We have 11 crystals that contain arsenic and want one with an estimated Vickers hardness of 5.91 GPa, give or take 0.10 GPa. The estimated Vickers hardness is obtained from r2SCAN calculations in VASP, for one candidate after another. For reference, the table below lists the bulk modulus of every candidate, taken from earlier calculations.

```
candidate          bulk modulus (GPa)
Ga4SbAs2P (P-42m)               70.31
Al2GaSbAs2 (P3m1)               65.05
Ga5InAs6 (P3m1)                 68.99
Ga6SbAsP4 (C222)                78.20
GaBAs2 (P-4m2)                  99.54
Al3GaSbAs3 (Pm)                 68.73
Ga4AsP3 (Pm)                    84.02
In2BAsP2 (I-4m2)                81.14
GaAlAs2 (R3m)                   74.34
Al3SbAsP (Cm)                   72.40
AlIn4As5 (I-4m2)                61.15
```

Earlier results for crystals that contain arsenic show that those with a higher bulk modulus mostly have a higher estimated Vickers hardness. This guides the choice of the next candidate.

We start with Ga4AsP3, whose estimated Vickers hardness comes out as 8.30 GPa. The result lies above the target. We therefore move to Al3GaSbAs3, with a lower bulk modulus of 68.73 GPa, and obtain 6.12 GPa. The value exceeds the target, so we turn to a crystal with a lower bulk modulus. For Al2GaSbAs2, at 65.05 GPa, the result is 5.98 GPa. This result is within the tolerance of the target value, so the search stops, having needed three runs.